In this search, the setting that changes is the pressure, and the goal is a density of 5.49 g/cm³ for Si2Bi2O (I4/mmm), within 0.03 g/cm³. All runs use PBE in Quantum ESPRESSO. Only the following settings can be computed: 0, 1, 2 and 3 GPa.

The first run, at 2 GPa, gives 5.57 g/cm³.

With the current result too high, physics offers a clear hint: pressure raises the density. Following that hint, the search moves to 1 GPa, which gives 5.44 g/cm³. Two adjacent settings, 1 GPa and 2 GPa, produce results on opposite sides of 5.49 g/cm³, but both are too far from it to count. The search therefore finds no suitable setting. The closest result belongs to 1 GPa, at 5.44 g/cm³, and linear interpolation between the two puts the target near 1.4 GPa.